Which biaxial strain in the (001) plane gives Zn2CdO3 (Imm2) the minimum optical phonon frequency we want

At what biaxial strain in the (001) plane does the minimum optical phonon frequency of Zn2CdO3 (Imm2) come to 77.79 cm⁻¹ (within 0.50 cm⁻¹)? To find out, we ran PBEsol calculations in the unnamed code. Only a fixed set of settings is available for runs, namely -1.5, -0.75, 0, +0.75 and +1.5 %.

Starting at 0 %, we get 75.31 cm⁻¹. The value is too low, but one run does not show the direction. We try -0.75 % next and get 72.76 cm⁻¹. A linear estimate from the last two runs gives about +0.73 %. The nearest setting we can use is +0.75 %, and it gives 77.76 cm⁻¹. This falls inside the tolerance, so the search is finished.